At what biaxial strain in the (001) plane does the strain normal to the plane of Ge3SnO8 (C2/m) come to 1.1 %, within 0.1 %? To find out, calculations were run with SevenNet-0 in SevenNet. Calculations are available only at the settings -1, -0.5, +0.5 and +1 %.

Starting at −0.5 %, the calculation produces 0.5 %.

The value so far is too low. Since a crystal that is stretched in a plane usually gets thinner across it, the next run used −1 %, which gave 1.1 %.

This meets the target of 1.1 % within the tolerance, and the search concludes after two runs.